In search of the right pressure: the density of Si2GeSnC2 (Imm2)

At which pressure does the density of Si2GeSnC2 (Imm2) reach 5.331 g/cm³, within 0.020 g/cm³? Calculations with PET-OMAD-S in UPET 0.3.1 are used to answer this question. Calculations are available only at the following settings: 0, 3, 6 and 9 GPa.

The first run, at 0 GPa, gives 5.000 g/cm³. It is well established that pressure raises the density. As the current result was too low, the setting 3 GPa was the sensible next choice, and it returned 5.115 g/cm³. On a linear estimate from the last two runs, the target lies near 8.6 GPa. The nearest setting on offer is 9 GPa, with a result of 5.324 g/cm³. With this result inside the tolerance, the search is complete after three runs.